Looking for the biaxial strain in the (001) plane that puts the maximum zone-centre phonon frequency without LO shift of AlFeCo2 (Heusler) at 369.74 cm⁻¹ to within 1.00 cm⁻¹, using r2SCAN calculations in the unnamed plane-wave code. The available settings are limited to -3, -2, -1 and 0 %, and the answer must be sought among these.

At -2 % the first run comes out at 375.78 cm⁻¹. Above target. A second run at -1 % should show the direction. It gives 369.46 cm⁻¹.

Close enough to 369.74 cm⁻¹, so we're done. Between the runs, interpolation gives about -1.04 % for exactly 369.74 cm⁻¹.